**Screening crystals of four elements by minimum direct gap**

One at a time, 12 crystals of four elements are calculated with SCAN in VASP until one shows a minimum direct gap of 5.34 eV, within 0.20 eV.

Earlier calculations provide the mean nearest-neighbour distance for every candidate, as collected in the following table.

| candidate | mean nearest-neighbour distance (Å) |
|---|---|
| Al3SbAsP (P3m1) | 2.4472 |
| InBPN (R3m) | 1.8128 |
| GaIn3As3P (Pm) | 2.5076 |
| La2YTaO7 (Cmmm) | 2.1446 |
| NaAsCO (R3m) | 1.7594 |
| KScSiO4 (P6_3) | 1.8485 |
| CaHfPb2O6 (P4mm) | 2.1404 |
| Mg2BiSb3O12 (Cmm2) | 1.9951 |
| Y3Al3Ga2N8 (Pm) | 1.9589 |
| LaScB2O6 (R-3) | 1.5570 |
| K2Be2SbAs (P-6m2) | 2.7198 |
| MgCdAsCl (P-6m2) | 2.6285 |

Earlier results for crystals of four elements show that those with a larger mean nearest-neighbour distance mostly have a smaller minimum direct gap, which guides the choice among these candidates. The first candidate is InBPN, and its minimum direct gap comes out as 0.30 eV. That is too low, so a crystal with a smaller mean nearest-neighbour distance comes next: LaScB2O6, whose mean nearest-neighbour distance is 1.5570 Å. It gives 5.35 eV. The crystal thus meets the target within the tolerance, and the search ended.